**A target density among crystals of two elements**

Which crystal, of 11 crystals of two elements, reaches a density of 2.900 g/cm³, within 0.500 g/cm³? Candidates are calculated singly with r2SCAN-L in VASP 6.6.1.

Candidates with their known mean atomic mass:

| candidate | structure | mean atomic mass (u) |
|---|---|---|
| V7Pt | Im-3m | 69.0 |
| TiS2 | Fd-3m | 37.3 |
| AuBi | NiAs type | 203.0 |
| CaMg3 | Fm-3m | 28.2 |
| FeCu | P4/mmm | 59.7 |
| TiAu4 | I4/m | 167.1 |
| In3Cu2 | P-3m1 | 94.3 |
| NbN | NiAs type | 53.5 |
| CoSi | Pnma | 43.5 |
| AuPd | CsCl type | 151.7 |
| GeS2 | P4_12_12 | 45.6 |

The choice is guided by earlier results for crystals of two elements: where the mean atomic mass is higher, the density is mostly higher as well. AuPd comes first. Its density is 15.058 g/cm³. Too high. Next comes CaMg3, with a lower mean atomic mass of 28.2 u. Result: 1.869 g/cm³. The last two results, joined by a straight line, reach the target at a mean atomic mass of about 37.9 u. Of those left, TiS2 (37.3 u) is closest. It gives 3.181 g/cm³. This crystal meets the target of 2.900 g/cm³, and the search ends after three runs.